I sought, among 10 crystals that contain zirconium, a crystal with a minimum direct gap of 0.621 eV within 0.100 eV. The minimum direct gap was computed with PBE in Quantum ESPRESSO 7.5, one candidate at a time. Earlier calculations provide the volume per atom of every candidate, and I collect them here.

| candidate | structure | volume per atom (Å³) |
|---|---|---|
| ZrNiGe | half-Heusler | 17.0 |
| ZrHf2TiS8 | C222 | 23.2 |
| Ba2ZrTiO6 | Amm2 | 14.4 |
| Zr2SiN4 | I-42d | 12.8 |
| ZrSi5N8 | I-4 | 10.7 |
| SrCaZr2O6 | Cmmm | 13.8 |
| ZrHf2TiO8 | P-42m | 11.0 |
| ZrTiSi2O8 | I-4m2 | 10.6 |
| ZrHfPb2O6 | R3m | 14.9 |
| LiZr2AlO6 | Pmm2 | 13.1 |

To choose among the candidates, I rely on a trend seen in earlier results for crystals that contain zirconium: where the volume per atom is larger, the minimum direct gap is mostly smaller. The search starts with ZrHfPb2O6. Its minimum direct gap is 3.102 eV. Since the value exceeds the target, the next candidate should have a larger volume per atom. I chose ZrHf2TiS8 (23.2 Å³) and obtained 0.180 eV. The result is below the target. Moving to a smaller volume per atom, I took ZrNiGe, at 17.0 Å³, which gives 1.031 eV. In all, I made three runs in this search. On the evidence of those runs and of the rule by which candidates were chosen, the crystal I was seeking should have a volume per atom between 17.0 Å³ and 23.2 Å³, but no candidate left untried lies in that interval. The closest value among my results was 1.031 eV, obtained for ZrNiGe.